Here the goal is a volume per atom of 18.74 Å³ for MgSe (rock salt), within 0.08 Å³, and the setting to vary is biaxial strain in the plane normal to [001]. All runs use LDA in the unnamed plane-wave code. The available runs are at -3, 0, +0.5 and +2.5 %, and computing at any other setting was not possible.

First try: 0 %, which gives 19.59 Å³. So far the result is too high, and stretching a crystal usually gives it more volume. That points to -3 %, and running it gave 18.74 Å³. Close enough: the result is within tolerance, and two runs were needed in total.